**Zn2SO4 (P2/c) and the biaxial strain in the (001) plane needed for a target in-plane stress**

At which biaxial strain in the (001) plane does the in-plane stress of Zn2SO4 (P2/c) reach -0.58 GPa, within 0.05 GPa? Calculations with MACE-MPA-0+D3(BJ) in MACE answer this. Each candidate setting must come from this list: -1.5, -0.75, +0.75 and +1.5 %.

A first calculation at -0.75 % yields -0.27 GPa.

The value so far is too high. Since more stretching needs more tensile stress, the next run moves to -1.5 %, which gives -0.58 GPa. This one is within the tolerance, and the search finishes.